The search covers 12 films with (10-10) faces, and ends when a candidate with an electron affinity of 4.1 eV, within 0.1 eV, is found. Each HSE06@PBE calculation is done in GPAW 26.7.0. These calculations start from structures that had already been relaxed with r2SCAN.

The candidates and their band gap, taken from earlier calculations, are shown below.

| candidate | crystal structure | film | band gap (eV) |
|---|---|---|---|
| ZnSe(10-10) | P6_3mc | 3.5 Å | 3.17 |
| MgZn2Cd3O6(10-10) | P31m | 15.2 Å | 2.09 |
| YAuO2(10-10) | P6_3/mmc | 6.1 Å | 3.77 |
| CsICl2(10-10) | R-3m | 3.6 Å | 4.04 |
| CdPbSe2(10-10) | P6_3mc | 7.3 Å | 2.09 |
| AlAs(10-10) | wurtzite | 10.5 Å | 2.28 |
| BP(10-10) | wurtzite | 13.8 Å | 1.25 |
| GaP(10-10) | wurtzite | 10.0 Å | 2.11 |
| ZnS(10-10) | P6_3mc | 7.7 Å | 2.06 |
| LaYO3(10-10) | R32 | 3.5 Å | 4.58 |
| MgS(10-10) | P6_3mc | 3.5 Å | 2.13 |
| SiSn(10-10) | wurtzite | 7.3 Å, H-capped | 1.53 |

For films with (10-10) faces, previous results suggest that the electron affinity is mostly smaller when the band gap is larger, and the candidates are chosen with this in mind. The first calculation, for MgS(10-10), gives an electron affinity of 3.3 eV. The value is below the target. The next candidate has a smaller band gap: BP(10-10), at 1.25 eV, which gives 4.1 eV. This is the crystal being sought, so the search ends here.